### AuSn (NiAs type): finding the right biaxial strain in the (0001) plane for a target minimum optical phonon frequency

So for AuSn (NiAs type), we're looking for the biaxial strain in the (0001) plane where the minimum optical phonon frequency comes out at 47.4 cm⁻¹, within 0.8 cm⁻¹. The runs are PET-OMat-S, done in UPET. We can't pick any setting we like. We can run at -2.4, -1.2, 0, +1.2 and +2.4 %, and only there.

At 0 %, the result is 43.2 cm⁻¹. That's our starting point. That's too low. One run doesn't tell us which way to go. So we try -2.4 % next. It gives 52.1 cm⁻¹.

A linear estimate from the last two runs says about -1.1 %. Closest available is -1.2 %. It gives 47.8 cm⁻¹. That is inside the tolerance. We end the search after three runs.